Search over biaxial strain in the (110) plane for a wanted net spin moment per atom in ScHfFe4 (F-43m)

For ScHfFe4 (F-43m), find the biaxial strain in the (110) plane that gives a net spin moment per atom of 0.880 μB, within 0.005 μB. Method PBEsol, program VASP 6.6.1. Only -3, -1.5, 0, +1.5 and +3 % are available as settings.

Run 1, at 0 %, gives 0.945 μB. The result is too high. To find the direction, a run at +1.5 % follows: 0.965 μB. The step went the wrong way, so next is -1.5 % on the other side: 0.921 μB. The last two points, joined by a straight line, give about -4.3 %. Closest available is -3 %, giving 0.877 μB. This meets the target: -3 %, with 0.877 μB, after four runs.